### Adjusting share of In replaced by Al to reach a target band gap for InSb (zinc blende)

This search looks for the share of In replaced by Al at which the band gap of InSb (zinc blende) equals 2.332 eV within 0.070 eV. Each run is a B3LYP calculation in PySCF. The geometries come from a prior relaxation carried out with LDA. The available settings are 0, 25, 50, 75 and 100 %. I cannot run the calculation at any other value.

The run at 75 % comes first and gives 2.113 eV. Since the result is too low and one point does not show the direction, I add a run at 50 %. It yields 1.915 eV. The direction was wrong, so the next run is at 100 %, on the other side. It yields 2.462 eV. This search found no setting within the tolerance. The target, 2.332 eV, lies between the results of the neighbours 75 % and 100 %. I keep 100 % as the closest, with 2.462 eV, and a linear estimate between the two gives about 91 %.